### Which pressure puts the change in volume per atom of SiO2 (P3_121) where we want it

We want the pressure at which SiO2 (P3_121) has a change in volume per atom of -5.7 %, give or take 0.5 %. The runs below use PBEsol+D3(BJ) in SIESTA 5.4.2. For this one, runs can be done at 3, 6, 9 and 12 GPa and nowhere in between.

Starting at 12 GPa, the run gives -16.2 %. Too low on the first try, and that try was already at one end of the range. So the remaining candidates all lie on one side, and the next run uses 6 GPa, giving -9.9 %. A linear estimate from the last two runs says about 2.0 GPa. So the next run is at 3 GPa, the nearest available, giving -5.7 %. That meets the target within the tolerance, and the search ends here.